The biaxial strain in the (11-20) plane at which the volume per atom of ZnCd5Te6 (P3m1) equals 32.9 Å³, to within 0.1 Å³, is found by calculations in VASP 6.6.1 with LDA. The set of settings for which results can be obtained is limited to 0, +0.75, +1.5 and +2.25 %.

The search begins at 0 %, where the value is 32.1 Å³. With the value too low, the next setting is chosen on the side indicated by physics: stretching a crystal usually gives it more volume. This gives +0.75 %, with the result 32.4 Å³. The linear estimate from the last two runs is about +2.00 %. The next run is at the nearest setting, +2.25 %, and gives 32.9 Å³. The deviation from the target 32.9 Å³ is within the tolerance. The search ends here.